# How to tune the mean nearest-neighbour distance of AlB3N4 (Imm2) through the pressure

For AlB3N4 (Imm2), we want to find the pressure at which the mean nearest-neighbour distance comes to 1.494 Å, within 0.001 Å. We answer this with calculations using MACE-MPA-0+D3(BJ) in MACE. It helps to know from the start that runs are possible only at 0, 1.5, 3, 4.5 and 6 GPa and at no setting in between.

As a starting point we choose 0 GPa, and the calculation gives 1.498 Å.

The value so far is too high. We know that pressure usually brings the atoms closer together, so the next setting should lie on the side this points to. We try 1.5 GPa, which gives 1.496 Å.

The last two runs define a straight line, and that line reaches the target near 3.0 GPa. The closest setting on offer is 3 GPa. It gives 1.494 Å.

That result lies within the tolerance, and we can stop here. The search took three runs.